Using SevenNet-l3i5 in SevenNet 0.13.0, we calculate the density of 13 crystals of space group P-6m2 one by one until a value of 3.38 g/cm³, within 0.30 g/cm³, turns up. For each candidate, the mean atomic mass is known in advance:

```
candidate	mean atomic mass (u)
Ti3Mn3Sn2	68.23
Na2LiNbO4	26.23
Zn3AsP	60.41
InNi4Si	62.95
Lu2ZrS2N2	76.19
ScV2BrN2	42.46
PtRu9	110.47
ZrWC2	74.77
Cu7Ag	69.09
Ca2Sc2As2C	47.42
Al3Cu3Ag2	60.92
Ta2V3C5	57.48
Ru6GePb	110.78
```

Among crystals of space group P-6m2, a higher mean atomic mass has mostly gone with a higher density in earlier results, and this guides which candidate we try.

The calculation for Ru6GePb, our first candidate, gives a density of 12.10 g/cm³.

The value is above the target. A lower mean atomic mass is therefore sought, and ScV2BrN2 (42.46 u) is calculated next, giving 5.09 g/cm³.

The last value is too high. A lower mean atomic mass points to Na2LiNbO4, at 26.23 u, which gives 3.28 g/cm³.

This is the crystal we were looking for, so the search ends here.